### Search among crystals of space group R3 for a wanted formation energy

Target formation energy −1.91 eV/atom, tolerance 0.07 eV/atom, among 11 crystals of space group R3. Calculations one candidate at a time, PBEsol in SIESTA 5.4.2.

Earlier calculations give the following mean nearest-neighbour distance for the candidates.

```
candidate   mean nearest-neighbour distance (Å)
Nb2V3WC3                                  2.065
Co3NiSn4                                  2.591
YAl3O6                                    1.910
InAu4Bi                                   2.879
LiSn2BiO6                                 2.114
MnFe2BiO6                                 1.973
TiFe2RuO6                                 1.921
Mg2Zn3CdO6                                1.991
Al4NiAg3                                  2.546
InNi2BiO6                                 1.995
Zn2SiSnO6                                 1.875
```

For crystals of space group R3, mean nearest-neighbour distance and formation energy have mostly risen together in earlier results: a larger mean nearest-neighbour distance, a higher formation energy. Candidates are picked accordingly. For InAu4Bi, calculated first, the result is −0.06 eV/atom. Since the value is above the target, LiSn2BiO6 follows, with its smaller mean nearest-neighbour distance of 2.114 Å. It gives −1.58 eV/atom. A straight line through the last two results puts the target at a mean nearest-neighbour distance of about 1.948 Å. Nearest among those left: MnFe2BiO6 (1.973 Å), giving −1.41 eV/atom. MnFe2BiO6 does not follow the rule of thumb: its result is further from the target. Other factors besides the mean nearest-neighbour distance play a part. A smaller mean nearest-neighbour distance should lower the result. Candidate Zn2SiSnO6 (1.875 Å) gives −1.92 eV/atom. With −1.92 eV/atom, Zn2SiSnO6 meets the target. Runs made: four runs.